# Adjusting biaxial strain in the (001) plane to reach a target density for Mn2SiTeO7 (Cm)

The task is to find the biaxial strain in the (001) plane at which Mn2SiTeO7 (Cm) has a density of 4.93 g/cm³, to within 0.01 g/cm³. I use PBEsol in VASP for the runs. Runs are possible at -2.4, -1.6, -0.8 and 0 %, and at no settings outside this list.

The run at −2.4 % comes first and gives 4.99 g/cm³. So far the result has been too high. Stretching a crystal usually lowers its density, which is why I chose −0.8 % for the next run. The result was 4.88 g/cm³. The straight line through the last two results crosses the target at about −1.53 %. At the nearest setting, −1.6 %, I get 4.93 g/cm³. With that, the target is met and no further runs are needed.